Pressure needed for a given product of resistivity and mean free path in MgAg (CsCl type)

Which pressure gives MgAg (CsCl type) a product of resistivity and mean free path of 8.473 ×10⁻¹⁶ Ω m², to within 0.030 ×10⁻¹⁶ Ω m²? PBE+D3(BJ) runs in VASP settle this. The accessible settings are limited to 0, 4, 8 and 12 GPa.

The first run, at 0 GPa, gives 9.024 ×10⁻¹⁶ Ω m². Since the first run sat at one end of the range and came out too high, only the settings on the opposite side are left. 4 GPa is next and gives 8.857 ×10⁻¹⁶ Ω m².

The last two runs give a linear estimate of about 13.2 GPa. At 12 GPa, the nearest available setting, the result is 8.474 ×10⁻¹⁶ Ω m². That is within the tolerance. The search stops here, after three runs.